# In search of the right share of Cl replaced by Br: the lattice parameter a of MgZnCl4 (C2/m)

Calculations with PET-OMat-S+D3(BJ), performed in UPET, are used to locate the share of Cl replaced by Br at which MgZnCl4 (C2/m) has a lattice parameter a of 3.5937 Å, within 0.0100 Å. Calculations are available only at the following settings: 0, 37.5, 75 and 100 %.

At 100 %, the starting point, the calculation returns 3.7829 Å.

Since the first run already used an extreme setting and its result came out too high, there was no choice about the direction of the next step. That step was 75 %, with a result of 3.7465 Å.

Direction correct, distance too short: the next run goes on to 0 % and gives 3.5886 Å.

The value is acceptably close to 3.5937 Å, and no further runs are required.